## Finding the pressure that sets the lattice parameter c of HfWO5 (Pmn2_1)

Goal: the pressure where HfWO5 (Pmn2_1)'s lattice parameter c comes to 13.04 Å, within 0.03 Å. Calculations are done with TPSS in VASP 6.6.1. The choice of setting is limited to 0, 4, 8 and 16 GPa.

We begin at 4 GPa and get 13.20 Å.

At this point the value is too high. The next setting follows from a known fact: pressure usually shortens the lattice parameters. So we take 16 GPa. This gives 12.95 Å.

From the last two runs, a straight line puts the target at about 11.7 GPa. The nearest setting is 8 GPa. There we get 13.11 Å.

No setting meets the target. The settings 8 GPa and 16 GPa are neighbours, and 13.04 Å lies between their results. Neither is close enough. The nearest is 8 GPa, which gives 13.11 Å. Linear interpolation puts the target at about 11.5 GPa.